### Setting the minimum direct gap of AlN (wurtzite) through the choice of strain along [1-100] under uniaxial stress

Calculations with r2SCAN+D3(BJ) in GPAW 26.7.0 determine at which strain along [1-100] under uniaxial stress the minimum direct gap of AlN (wurtzite) reaches 5.014 eV within 0.020 eV. All crystal structures were relaxed beforehand with PBEsol. Computations were restricted to -3, -1.5, 0, +1.5 and +3 %.

The first run, at 0 %, gives 4.906 eV. The value is too low. Since a single run gives no direction, a second run follows at -3 %, giving 5.066 eV. A straight line through the last two runs reaches the target at about -2.0 %. The nearest available setting, -1.5 %, gives 5.014 eV. The result matches the target of 5.014 eV within tolerance, and no further runs are needed.